**Which of the crystals that contain magnesium has the wanted mean nearest-neighbour distance?**

Which crystal has a mean nearest-neighbour distance of 2.6553 Å, within 0.0400 Å? There are 16 crystals that contain magnesium to choose from. We calculate the mean nearest-neighbour distance for one at a time, with r2SCAN+D3(BJ) in VASP 6.6.1. We start from the mean atomic mass, which is known for all candidates:

```
candidate     structure  mean atomic mass (u)
MgZnTe2            P3m1                 86.22
MgF2             rutile                 20.77
MgZn2CdO4          Amm2                 41.43
MgGeSb2            R-3m                 85.11
MgZnSn2O6            R3                 42.31
MgSe           wurtzite                 51.64
MgSnO2             P4mm                 43.75
CaMg2Bi2          P-3m1                101.33
Mg4ZnHgAs4         P3m1                 66.29
Mg3AsP             Pmm2                 35.76
Mg2PCl              R3m                 28.76
Mg2SbTe2       P6_3/mmc                 85.11
MgZrO3             P4mm                 32.71
MgO           rock salt                 20.15
MgS         zinc blende                 28.18
Mg2AsCl            P3m1                 39.75
```

For crystals that contain magnesium, earlier results link the two properties: a higher mean atomic mass mostly comes with a larger mean nearest-neighbour distance. This tells us which candidate to try.

1. The search begins with MgZrO3, which gives 2.0087 Å.
2. The value is below the target. The next candidate should have a higher mean atomic mass. We take MgGeSb2, whose mean atomic mass is 85.11 u. The result is 2.8756 Å.
3. Draw a straight line through the last two points. It meets the target near a mean atomic mass of 71.79 u. The closest remaining candidate is Mg4ZnHgAs4 (66.29 u). The result is 2.6530 Å.

This crystal is the one we were looking for.